In this exercise, we search 16 crystals that contain nitrogen for one with a bulk modulus of 160 GPa, to within 10 GPa. Each candidate is calculated separately with PBEsol in the unnamed plane-wave code. Earlier calculations give the volume per atom of each candidate, listed in the table below.

| candidate | volume per atom (Å³) |
|---|---|
| Ti6NO (P-31c) | 13.29 |
| Sc4AlN5 (R-3m) | 10.58 |
| AlGa4N5 (R3m) | 11.20 |
| ZrHfNb2N4 (P3m1) | 10.99 |
| HfTiPb2N4 (Cm) | 16.61 |
| La3InN (Pm-3m) | 25.99 |
| ZrW3N4 (Pm-3m) | 10.37 |
| Nb3CN2 (I4/mmm) | 10.69 |
| TaNbCN (Pmm2) | 10.95 |
| ZrNbCN (P3m1) | 11.40 |
| Nb4CN3 (P4/mmm) | 10.63 |
| Ta2Nb2VN5 (P-6m2) | 10.23 |
| ZrHfTi2N4 (I-4m2) | 10.55 |
| TaGaN2 (P3m1) | 12.27 |
| Hf3InN4 (Pm-3m) | 11.85 |
| YMgGaSnN4 (Pm) | 14.16 |

Earlier results for crystals that contain nitrogen show that those with a larger volume per atom mostly have a lower bulk modulus. We use this to guide the choice.

The first candidate is ZrNbCN, and its bulk modulus comes out as 283 GPa. We need a lower result, which points to a larger volume per atom. HfTiPb2N4, with 16.61 Å³, gives 82 GPa. Fitting a straight line through the last two results, the target lies near a volume per atom of 14.59 Å³. So we try YMgGaSnN4, with a volume per atom of 14.16 Å³, and obtain 129 GPa. From a linear estimate based on the last two runs, the target should lie at a volume per atom near 12.54 Å³. The closest candidate left is TaGaN2, with 12.27 Å³. Its result is 198 GPa. Drawing a straight line through the last two points, we expect the target at a volume per atom of about 13.31 Å³. We pick Ti6NO, whose volume per atom of 13.29 Å³ is nearest, and get 163 GPa. This is within the tolerance, so this crystal is the one we were looking for.